# Selection of a crystal with a given electron affinity from films that contain aluminium

The question is which of 8 films that contain aluminium has an electron affinity of 3.58 eV, within 0.01 eV. The electron affinity is calculated for one candidate at a time with r2SCAN+D3(BJ) in GPAW 26.7.0. The calculations were done on structures that had previously been relaxed with r2SCAN. The band gap of each candidate, known from earlier calculations, is listed in the table below.

```
candidate,crystal structure,film,band gap (eV)
AlIn2As3(100),I-4m2,10.5 Å,1.09
AlGa2As2P(010),Imm2,7.9 Å,1.41
Al3As2P(11-20),P3m1,9.9 Å,1.23
AlGaInP3(010),Cm,3.9 Å,2.36
AlGa2SbAs2(100),I-4m2,8.2 Å,1.05
AlGaPN(11-20),P3m1,8.7 Å,1.10
AlP(10-10),wurtzite,13.4 Å,2.09
AlGa4As5(010),Cm,8.1 Å,1.37
```

Earlier results for films that contain aluminium show that those with a larger band gap mostly have a smaller electron affinity. This was used to guide the choice of candidates.

The search is started with AlGa4As5(010). Its electron affinity is found to be 3.97 eV.

Since the value is too high, a larger band gap is looked for. AlP(10-10) (2.09 eV) is chosen and gives 3.82 eV.

With the result above the target, AlGaInP3(010) is calculated next, as its band gap of 2.36 eV is larger. This yields 3.58 eV.

With this, the sought crystal is found, and no further candidates were calculated.